We look among 14 crystals that contain oxygen for one with a Debye temperature of 652.0 K, within 20.0 K. The Debye temperature is calculated with PBEsol in VASP, one candidate after another.

For every candidate we already know the mean atomic mass, as given in the following table.

```
candidate	structure	mean atomic mass (u)
SrCaZr2O6	Cmmm	40.6
Sc2SiGeO7	Cm	27.5
Ca3ZnO4	Cmmm	31.2
HfSnO4	Cmmm	60.2
MgHfO3	R-3	50.2
LiAuO	Cmme	73.3
LuInO3	R-3c	67.6
ZrWMoO8	Cm	45.4
Mg4ZnCdO6	P2/m	30.9
SrMnO3	cubic perovskite	38.1
HfGeN2O	Cc	59.0
SrCu2O2	I4_1/amd	49.3
TiSiGeSnO8	P1	32.9
SnSO	Imma	55.6
```

For crystals that contain oxygen, earlier results indicate that the Debye temperature is mostly lower where the mean atomic mass is higher. The choice of candidates follows this trend. Our first calculation is for SrCaZr2O6, and the result is 601.5 K. This is too low, so the next candidate should have a lower mean atomic mass. We take SrMnO3, with a mean atomic mass of 38.1 u, and obtain 662.0 K. This value lies within the tolerance of the target, so this crystal is the one we were looking for.